Among 11 crystals that contain gallium, one is sought whose minimum direct gap equals 0.783 eV, to within 0.100 eV. Candidates are calculated one after another with HSE06, using the unnamed plane-wave code. The volumes per atom of the candidates are known from previous calculations and are given below.

```
candidate,structure,volume per atom (Å³)
GaN,wurtzite,11.37
Ga6SbAsP4,C222,22.09
ScGa3C3,P6_3/mmc,12.05
ScGaB2O6,R-3,9.28
GaAlAs2,P3m1,22.94
GaIn2AsP2,Cm,24.67
Ga4InP5,R3m,21.43
InGaZnO4,R3m,11.66
Li3AlGa2O6,Cm,10.56
GaSb,zinc blende,28.93
Ga4SbAs3,Cm,24.39
```

The choice of candidates rests on earlier findings for crystals that contain gallium, according to which their volumes per atom and minimum direct gaps mostly vary in opposite directions. The first calculation concerns InGaZnO4 and yields a minimum direct gap of 3.037 eV. Because this value is above the target, the next calculation concerns Ga4InP5, whose volume per atom is larger, at 21.43 Å³. It returns 2.011 eV. This result is too high, so a crystal with a larger volume per atom is taken next: GaIn2AsP2, whose volume per atom is 24.67 Å³. It gives 1.198 eV. As the result is too high, GaSb is chosen next, its volume per atom of 28.93 Å³ being larger. It produces 0.795 eV. The value lies within the tolerance of the target, and the crystal sought has been identified after four runs.